The goal is the share of S replaced by Se at which Li2SO4 (P2_1/c) has a volume per atom of 12.99 Å³, to within 0.06 Å³. Runs use PBEsol in the unnamed plane-wave code. Runs are restricted to 0, 25, 50, 75 and 100 %, and no other settings can be requested.

We start at 50 % and obtain 12.42 Å³. That is too low, and one run does not show which way to go, so a second run is made at 100 %. It gives 13.02 Å³. With this result inside the tolerance, the search is complete. An interpolation between the runs puts the exact value of 12.99 Å³ at about 97.5 %.